Question: at which pressure does the density of K4ZnAs2 (R-3m) reach 2.452 g/cm³, within 0.009 g/cm³? The answer is obtained from r2SCAN calculations in GPAW. Calculations are available only at 0, 0.5, 1 and 1.5 GPa.

An initial calculation at 0.5 GPa gives 2.514 g/cm³.

The result is too high. The next setting, 0 GPa, was taken on the side indicated by the fact that pressure raises the density. It gave 2.446 g/cm³. This satisfies the tolerance for the target value 2.452 g/cm³, and the search ends after two runs.